This search covers 12 crystals of space group F-43m that contain rhenium. It seeks a mean nearest-neighbour distance of 2.643 Å (tolerance 0.030 Å) and calculates it with MACE-MPA-0 in MACE 0.3.16 for one candidate at a time.

Each candidate's mean atomic mass is known beforehand, as listed below.

| candidate | mean atomic mass (u) |
|---|---|
| GaNiPtRe | 127.43 |
| LuAlNiRe | 111.71 |
| BaNaRePbO6 | 64.97 |
| HfTaZnRe | 152.76 |
| ReTeS | 115.29 |
| CoCuRePb | 128.97 |
| SrCaScReO6 | 45.49 |
| Be4GaRe | 48.66 |
| Zn4GaRe | 86.24 |
| InAgPdRe | 128.83 |
| YTaZnRe | 130.36 |
| Mg4GaRe | 58.86 |

Among crystals of space group F-43m that contain rhenium, a higher mean atomic mass has mostly gone with a larger mean nearest-neighbour distance in earlier results, and the choice follows this. The first candidate is BaNaRePbO6. Its mean nearest-neighbour distance comes out at 2.149 Å. Too low, so next is CoCuRePb, with its higher mean atomic mass (128.97 u). It comes out at 2.694 Å. A linear estimate gives a mean atomic mass of about 122.98 u. The closest remaining candidate is GaNiPtRe, at 127.43 u, with 2.648 Å. This crystal is the one looked for, found after three runs.